# Finding the biaxial strain in the (110) plane that gives Na2S (antifluorite) a target band gap

For Na2S (antifluorite), the band gap should come to 2.319 eV, within 0.010 eV. Calculations with PBEsol in Quantum ESPRESSO determine the biaxial strain in the (110) plane needed. Calculations are available only at the following settings: -3, -1.5, 0, +1.5 and +3 %.

The first run, at 0 %, gives 2.431 eV. Since the result is too high and one run cannot tell the direction, a second run follows at -3 %. It gives 2.489 eV. The direction was wrong. Going to the other side, to +1.5 %, gives 2.322 eV. This lies within the tolerance of the target, so the search ends after three runs.